We seek the biaxial strain in the (0001) plane at which Mg5In (P-62m) has a mean nearest-neighbour distance of 3.137 Å (tolerance 0.001 Å). The mean nearest-neighbour distance is calculated with PET-MAD-S 1.6, using UPET. Calculations can only be run at the following settings: 0, +0.8, +1.6 and +2.4 %.

At 0 % the result is 3.155 Å. The first run, at the outermost setting, gave a value that is too high. With that, the search can only move in one direction. Next comes +0.8 %, with a result of 3.146 Å. Linearly, the target would lie at about +1.60 %. The closest setting available is +1.6 %. It gives 3.141 Å. A straight line through the last two runs reaches the target at about +2.24 %. The nearest available setting is +2.4 %, which gives 3.137 Å. The result agrees with the target of 3.137 Å within the tolerance, so no further runs are needed.